The question here is what strain along [001] under uniaxial stress brings the transverse strain of Si3Ge3N8 (Pm) to 0.13 %, within 0.03 %. Runs with PBEsol in VASP 6.6.1 are used to find it. Calculations exist at -1, -0.5, +0.5 and +1 %. Settings in between were not run.

The first run, at +1 %, gives -0.28 %. We know that a crystal that is stretched in one direction usually shrinks across it. With the value so far too low, the next run is placed at +0.5 %. It gives -0.14 %. From a straight line through the last two points, the target lies at about -0.46 %. The run at -0.5 %, which is closest to that, gives 0.14 %. This is within the tolerance, and the search ends after three runs.